Biaxial strain in the (001) plane as a means of setting the density of Si2GeN4 (Pm)

At which biaxial strain in the (001) plane does the density of Si2GeN4 (Pm) come to 3.83 g/cm³, within 0.01 g/cm³? This question is addressed by PET-OMat-S calculations performed with UPET. No settings other than -2.4, -1.2, 0, +1.2 and +2.4 % were included in the calculations.

Starting at 0 %, we obtain 3.88 g/cm³. The present value is too high. Because stretching a crystal usually lowers its density, the appropriate next setting is +2.4 %, and this yields 3.77 g/cm³.

From a linear estimate through the last two points, the target should lie at roughly +1.1 %. At +1.2 %, the closest available setting, we obtain 3.83 g/cm³. The target is reproduced within the tolerance, and the search terminates at this point.

The table below collects every run reported here, in the sequence in which it was performed.

```
strain (%)  density (g/cm³)
0                      3.88
2.4                    3.77
1.2                    3.83
```